The mean nearest-neighbour distance across crystals of three elements and the search for a target value

We ask which of 14 crystals of three elements has a mean nearest-neighbour distance of 2.395 Å, within 0.020 Å, and calculate the mean nearest-neighbour distance one candidate at a time with Stillinger-Weber in LAMMPS.

The following table lists the mean atomic mass, known beforehand for every candidate.

| candidate | structure | mean atomic mass (u) |
|---|---|---|
| Zn2CdTe3 | I-4m2 | 104.33 |
| HgCdTe2 | Pmc2_1 | 142.05 |
| Zn3Hg2Te5 | I-4m2 | 123.53 |
| Zn3Te2S | C222 | 80.57 |
| Zn3Cd4Te7 | Imm2 | 109.93 |
| Zn4Te3S | Pmm2 | 84.55 |
| Hg2SeS | P-4m2 | 128.05 |
| Zn3Se2S | P6_3mc | 64.36 |
| Cd4TeS3 | P-4m2 | 84.18 |
| HgCdTe2 | P6_3mc | 142.05 |
| Zn2TeSe | P3m1 | 84.33 |
| Hg2TeS | Cm | 140.21 |
| Zn3Cd2Se5 | R3m | 81.58 |
| Zn3HgS4 | P-43m | 65.62 |

Among crystals of three elements, a higher mean atomic mass mostly goes with a larger mean nearest-neighbour distance, according to earlier results. The search uses this to pick the next candidate. The search starts with Zn3Te2S and yields 2.474 Å. Since the value lies above the target, we choose a lower mean atomic mass and calculate Zn3Se2S (64.36 u), which gives 2.403 Å. This crystal meets 2.395 Å, and the search concludes.